Searching crystals that contain platinum for a given maximum zone-centre phonon frequency without LO shift

Target: a maximum zone-centre phonon frequency without LO shift of 431.35 cm⁻¹, within 10.00 cm⁻¹. Candidates: 12 crystals that contain platinum. Each is calculated in turn with PBE in VASP.

For every candidate the mean atomic mass is known in advance:

```
candidate    structure  mean atomic mass (u)
PtSi             P2_13                 111.6
Pt2Si           I4/mmm                 139.4
TiPtSi            Pnma                  90.3
CdPt3       Cu3Au type                 174.4
MgPt2      cubic Laves                 138.2
Fe2NiPt           Cmmm                  91.4
Pt2SiGe         Pmc2_1                 122.7
LiPt2      cubic Laves                 132.4
FeNiPdPt          Pmmm                 104.0
NiPt3S4           Pmmm                  96.5
CoPtSi2         Pmc2_1                  77.5
BaPtSb           P-6m2                 151.4
```

Earlier results for crystals that contain platinum show that those with a higher mean atomic mass mostly have a lower maximum zone-centre phonon frequency without LO shift. This guides the choice of candidate.

For PtSi, the first candidate, the maximum zone-centre phonon frequency without LO shift comes out as 289.01 cm⁻¹. Below the target. CoPtSi2 has a lower mean atomic mass, 77.5 u, and gives 424.80 cm⁻¹. This crystal meets the target of 431.35 cm⁻¹, and the search ends after two runs.